### Search for the pressure that gives KScZr2O6 (Amm2) the wanted band gap

Using the unnamed code with PBEsol, a series of runs for KScZr2O6 (Amm2) was made to locate the pressure that gives a band gap of 3.49 eV to within 0.01 eV. At 0, 4, 8 and 16 GPa, and at no other setting, runs could be performed.

At 0 GPa, the initial value is 3.45 eV. At the outermost setting the value already fell short of the target, which leaves settings on one side only. Of these, 4 GPa is run next, with a result of 3.49 eV. This lies within the tolerance, so the search ends here.